Problem: which of 11 crystals that contain chlorine has an elastic constant C13 of 19.99 GPa, within 1.00 GPa? The elastic constant C13 is calculated for one candidate at a time with SevenNet-l3i5 in SevenNet 0.13.0. Here are the candidates together with their formation energy, taken from earlier calculations.

```
candidate             formation energy (eV/atom)
Sr2SbCl (P4/mmm)                         -1.5993
Na4MnTe2Cl2 (I4/mmm)                     -1.0531
CsKHCl (P4mm)                            -1.0495
Mg2SnPCl3 (P4/mmm)                       -1.1112
In2Pd3PCl (R3m)                          -0.4913
KCuCl2 (P4/mmm)                          -0.9127
CsKSn2Cl6 (P4/mmm)                       -1.4472
CdPtCl6 (R-3)                            -0.6479
Ag2ClF (P4/mmm)                          -0.6983
RbAgCl2 (P-3m1)                          -1.1671
Cs2CdCl4 (I4/mmm)                        -1.6811
```

Here we rely on earlier results for crystals that contain chlorine, in which a higher formation energy mostly goes together with a higher elastic constant C13. The first candidate is CdPtCl6, whose elastic constant C13 comes out as 22.40 GPa. To bring the result down, the search picks a crystal with a lower formation energy: Ag2ClF (-0.6983 eV/atom). It gives 42.56 GPa. Against the rule of thumb, the result for Ag2ClF moved away from the target, so formation energy is not all that counts. The search continues. To bring the value down, CsKSn2Cl6 is calculated (formation energy -1.4472 eV/atom, lower): 9.53 GPa. A straight line through the last two results puts the target at a formation energy of about -1.2100 eV/atom. Of the remaining candidates, RbAgCl2 (-1.1671 eV/atom) comes nearest and gives 19.85 GPa. Since this crystal meets the target, the search is complete after four runs.